## Solving for the strain along [100] under uniaxial stress at which Ni4Si3Ge (Pm) reaches a target mean nearest-neighbour distance

At which strain along [100] under uniaxial stress does the mean nearest-neighbour distance of Ni4Si3Ge (Pm) come to 2.308 Å, within 0.001 Å? We answer this with PBE calculations in GPAW. Only the following settings can be computed: 0, +1, +2 and +3 %.

First run: at +3 %, the value is 2.315 Å.

The value so far is too high. We know that stretching a crystal usually moves its atoms apart. The next setting is therefore +1 %. It gives 2.308 Å. The run at +1 % gives 2.308 Å, which meets the target. In total, two runs were made.